Finding the shear strain between [100] and [010] that gives Si11Ge (C2) a wanted band gap

This entry determines, by PBEsol calculations in SIESTA, the shear strain between [100] and [010] at which Si11Ge (C2) attains a band gap of 0.35 eV within 0.01 eV. Before these calculations I relaxed the crystal structures with a different method, r2SCAN. Calculations can be done at 0, +0.75, +1.5 and +2.25 % and at no other settings.

The first run, at +0.75 %, gives 0.42 eV. Too high. To find the direction I need a second point, and at 0 % I obtain 0.45 eV.

From the last two runs, a straight line points to about +2.50 %. At +2.25 %, the nearest available setting, the result is 0.31 eV. The linear estimate through the last two points is +1.61 %. Taking the nearest available setting, +1.5 %, I obtain 0.37 eV. The target of 0.35 eV lies between the results for +1.5 % and +2.25 %, which are neighbouring settings, but neither result is within the tolerance. The closest is +1.5 %, with 0.37 eV. A straight line between the two results reaches the target at about +1.75 %.

Below, in order of execution, are all the runs covered in this entry.

| strain (%) | band gap (eV) |
|---|---|
| 0.75 | 0.42 |
| 0 | 0.45 |
| 2.25 | 0.31 |
| 1.5 | 0.37 |